We look for the strain along [010] under uniaxial stress that brings the density of SrHf5 (P2/m) to 11.27 g/cm³, allowing a tolerance of 0.01 g/cm³. The calculations use PET-OMAD-S in UPET. Since calculations could be done at 0, +0.75, +1.5 and +2.25 % only, the question must be answered among these values.

The first run, at +0.75 %, gives 11.31 g/cm³. Because stretching a crystal usually lowers its density and the current value is too high, the search moves to +2.25 %. The result there is 11.24 g/cm³.

A straight line through the last two runs reaches the target at about +1.61 %. The nearest available setting is +1.5 %, which gives 11.27 g/cm³. This lies within the tolerance, so 11.27 g/cm³ counts as reached after three runs in total.

The following table summarises each run in turn, from first to last.

```
strain (%)  density (g/cm³)
0.75                  11.31
2.25                  11.24
1.5                   11.27
```